# Searching crystals that contain nitrogen for a specified transverse speed of sound

The task is to find which of 15 crystals that contain nitrogen has a transverse speed of sound of 5.311 km/s, within 0.100 km/s. The transverse speed of sound is calculated for one candidate at a time with PET-OMAD-S+D3(BJ) in UPET.

The candidates and their known mean atomic mass are listed below.

| candidate | mean atomic mass (u) |
|---|---|
| Sc2Al3GaN6 (P3m1) | 27 |
| Sc2Ga3InN6 (P-3m1) | 41 |
| YSc2GaN4 (Cmmm) | 38 |
| Sc3Ga2N5 (C2/m) | 34 |
| Ga3AlN4 (P3m1) | 37 |
| Sc3AlN4 (Pm-3m) | 27 |
| ZnSiN2 (P3m1) | 30 |
| AlCuSi2N4 (I-4) | 25 |
| Sc2AlGaN4 (Cm) | 30 |
| Hf3Ge3N8 (P-6) | 62 |
| BN (zinc blende) | 12 |
| Y2Al3GaN6 (P3m1) | 34 |
| ScInN2 (P4/mmm) | 47 |
| Zr3Si3N8 (C2) | 34 |
| YSc2N3 (I4/mmm) | 37 |

Earlier results show that for crystals that contain nitrogen the transverse speed of sound is mostly lower when the mean atomic mass is higher. The choice of candidates follows this trend.

Hf3Ge3N8 is calculated first. Its transverse speed of sound is 2.192 km/s.

This is below the target, so a crystal with a lower mean atomic mass is taken next: YSc2GaN4, with a mean atomic mass of 38 u. It gives 4.651 km/s.

The result is too low. The next candidate therefore has a lower mean atomic mass: Sc3Ga2N5, at 34 u, which gives 5.006 km/s.

Since the value falls short of the target, the search moves to a lower mean atomic mass and takes Sc2AlGaN4 (30 u). Its result is 5.368 km/s.

The result agrees with the target of 5.311 km/s within the tolerance, and this crystal is therefore the one that was sought.